Finding the shear strain between [100] and [001] that gives FeNi6Pt (P4/mmm) a set mean nearest-neighbour distance

The task was to find the shear strain between [100] and [001] that brought the mean nearest-neighbour distance of FeNi6Pt (P4/mmm) to 2.4483 Å, within 0.0010 Å. Calculations were done with PBEsol in the unnamed code. Runs were possible only at 0, +1.12, +2.25 and +3.38 %.

We started at 0 %, which gave 2.4669 Å. With the first run at one end of the range and its value too high, the remaining settings all lay on one side. We ran +1.12 % next and obtained 2.4576 Å.

Following a straight line through the previous two runs to about +2.2 %, we ran at the nearest setting, +2.25 %, and obtained 2.4481 Å. The value was within the tolerance, which ended the search.

The runs are listed below in the order in which they were done.

```
strain (%)	mean nearest-neighbour distance (Å)
0	2.4669
1.12	2.4576
2.25	2.4481
```